Which share of Ge replaced by C brings the lattice parameter a of SiGe (zinc blende) to 4.6326 Å? We accept results within 0.0600 Å. Each run is done with VASP at the PBEsol level. Runs can be done at 0, 25, 75 and 100 % and nowhere else. Any answer has to come from one of these settings.

At 100 %, the first calculation gives 4.3591 Å. Run one sat at the edge of the available settings. The value it gave was too low. So the search can only move one way from here. Next up is 25 %, which gives 5.2332 Å.

A straight line through the last two points hits the target near 77 %. Running at 75 %, the closest setting, gives 4.6545 Å. The result falls within the tolerance. The search is done, with three runs in total.

The table below lists every run described above, in the order it was made.

```
share replaced (%)	a (Å)
100	4.3591
25	5.2332
75	4.6545
```